The thickness of a film with (110) faces is sought at which the ionisation energy of GaAs (zinc blende) comes to 4.832 eV, within 0.003 eV. The ionisation energy is calculated with PW91 in SIESTA 5.4.2. The geometries used here come from a relaxation with PBEsol. The admissible settings are 6, 10.1, 14.1 and 18.1 Å, and no others.

The first run is at 10.1 Å and gives 4.860 eV.

Since the value is too high and one run cannot show the direction, the next run is at 18.1 Å. It gives 4.831 eV.

This is close enough to the target, and the search ends here after two runs.